ZnS (zinc blende): solving for the biaxial strain in the (001) plane at a wanted minimum direct gap

The aim is the biaxial strain in the (001) plane at which ZnS (zinc blende) has a minimum direct gap of 3.04 eV (tolerance 0.01 eV). Runs were done with HSE06@PBE in GPAW. Before these calculations, all crystal structures were relaxed with PBE. The setting can only take the values -1.5, 0, +1.5 and +3 %.

At 0 % the result is 3.18 eV. Too high. With a single point the direction is unknown, so a second run at +3 %: 2.91 eV.

The last two runs, joined by a straight line, reach the target at roughly +1.6 %. At +1.5 %, the nearest possible setting, the result is 3.04 eV. The target was 3.04 eV, and this result is within the tolerance, which ends the search.